Finding the share of Si replaced by Ge that gives PtSi2 (fluorite) the wanted volume per atom

This page tracks a search: what share of Si replaced by Ge brings the volume per atom of PtSi2 (fluorite) to 16.657 Å³, to within 0.100 Å³? The calculations use HSE06 in the unnamed plane-wave code. We pick the answer from 0, 37.5, 62.5, 75 and 100 %, because those are the only settings we can run.

Our first run uses 100 % and returns 18.050 Å³. We begin at the edge of the range and get a value that is too high. This leaves one direction open, so we continue with 75 % and obtain 17.531 Å³. A straight line through the last two points meets the target at roughly 33 %. At 37.5 %, the nearest setting, we get 16.651 Å³. This meets the target of 16.657 Å³ within the tolerance, which ends the search after three runs.